Pressure as a control parameter for the volume per atom of ScSb (rock salt)

The volume per atom of ScSb (rock salt) was calculated with GPAW at the LDA level for several values of the pressure, until a value of 22.58 Å³ was reached within 0.07 Å³. No runs are possible at settings other than 0, 1.5, 3 and 4.5 GPa.

At 3 GPa, a value of 22.74 Å³ was obtained.

The value obtained so far was too high. Since pressure lowers the volume per atom, the search moved to 4.5 GPa, which gave 22.37 Å³. No setting was found that meets the tolerance. The results for 3 GPa and 4.5 GPa, two neighbouring settings, lie on either side of 22.58 Å³. With 22.74 Å³, 3 GPa comes closest. Interpolating linearly between the two results gives an estimate of about 3.6 GPa.